Calculations with PBEsol in VASP serve to find the pressure that brings the maximum zone-centre phonon frequency without LO shift of La2ScAlO6 (P4/mmm) to 769.52 cm⁻¹, to within 2.00 cm⁻¹. Calculations are available only at 0, 2.5, 5 and 7.5 GPa, so the answer must be chosen from these settings.

At 0 GPa, the starting point, the result is 753.99 cm⁻¹.

A value below the target at the extreme first setting leaves only the settings on one side. Of these, 2.5 GPa comes next and yields 770.92 cm⁻¹. With this result inside the tolerance, the search stops.